From 9 crystals of space group P1, a crystal with a refractive index of 2.172, within 0.040, was sought. Each candidate was calculated individually with PBEsol in the unnamed plane-wave code. For each candidate, the band gap was already available from earlier calculations and is listed here.

| candidate | band gap (eV) |
|---|---|
| ZrSi3Ge2O12 | 4.3 |
| SiGe3O8 | 4.0 |
| Y5In3O12 | 3.0 |
| Cs3KTl4O4 | 1.3 |
| Li2AlInSeS3 | 2.6 |
| TiSiGeSnO8 | 3.3 |
| Zn3Be2CdTe6 | 1.7 |
| GeO2 | 3.6 |
| GeSnSeS3 | 1.7 |

Among crystals of space group P1, earlier results showed that the refractive index was mostly lower where the band gap was larger, and candidates were chosen accordingly. The search began with GeSnSeS3, which gave 2.554. The value was above the target. A crystal with a larger band gap, Li2AlInSeS3 at 2.6 eV, was calculated next and yielded 2.238. From the last two results, a straight line indicated a band gap of about 2.8 eV. Of the crystals not yet calculated, Y5In3O12 (3.0 eV) was closest and gave 2.146. This matched the target of 2.172 within the tolerance, so this crystal was the one being looked for.